### Adjustment of strain along [100] under uniaxial stress to set the uniaxial stress of HgCdTe2 (P-4m2)

At what strain along [100] under uniaxial stress does the uniaxial stress of HgCdTe2 (P-4m2) equal -0.82 GPa to within 0.08 GPa? This is determined by PBEsol calculations in VASP. Runs can be performed at -2, -1, +1 and +2 %, and at no other setting.

The first run, at +1 %, gives 0.37 GPa.

The setting -2 % is chosen next, since the value so far is too high and more stretching needs more tensile stress. The calculation at -2 % gives -0.77 GPa.

The deviation from -0.82 GPa is within the tolerance. The search is complete after two runs.